### Matching a wanted ionisation energy across films that contain magnesium

Among 14 films that contain magnesium, we look for one with an ionisation energy of 6.437 eV, to within 0.100 eV. Candidates are calculated one after another with HSE06 in VASP. The crystal structures had been relaxed with r2SCAN before these calculations.

Table: band gap for each candidate, taken from earlier calculations.

| candidate | crystal structure | film | band gap (eV) |
|---|---|---|---|
| MgGeP2(010) | Pna2_1 | 12.2 Å | 2.2 |
| MgTe(11-20) | wurtzite | 13.8 Å | 3.4 |
| Mg2C(110) | antifluorite | 15.3 Å | 1.3 |
| MgSc2GeO6(010) | P2_1/c | 5.3 Å | 4.9 |
| Mg2TeSe(11-20) | – | 8 Å, Te at the surface | 3.6 |
| KMgNiIO6(11-20) | P312 | 10.4 Å | 1.9 |
| Mg2Si(110) | antifluorite | 9.0 Å | 1.0 |
| MgPb3S4(10-10) | R-3m | 5.8 Å | 0.9 |
| CaMg2Sb2(10-11) | P-3m1 | 7.1 Å | 1.7 |
| MgZn2Se3(11-20) | P3m1 | 8.1 Å | 3.2 |
| MgZn2CdS4(010) | Cm | 7.8 Å | 3.6 |
| MgZnCd3Te5(11-20) | R3m | 6.8 Å | 2.5 |
| MgO(11-20) | wurtzite | 13.2 Å | 4.7 |
| Mg2SeS(11-20) | – | 8 Å, S at the surface | 4.1 |

Earlier results for films that contain magnesium show that those with a larger band gap mostly have a higher ionisation energy. This guides the choice of the next candidate.

1. We start with Mg2Si(110) and obtain 4.119 eV.
2. Below the target: the next choice is Mg2SeS(11-20), with a larger band gap of 4.1 eV, giving 6.976 eV.
3. This is too high, so the next candidate has a smaller band gap: MgTe(11-20), at 3.4 eV. It gives 6.406 eV.

This crystal is the one sought, and the search ends.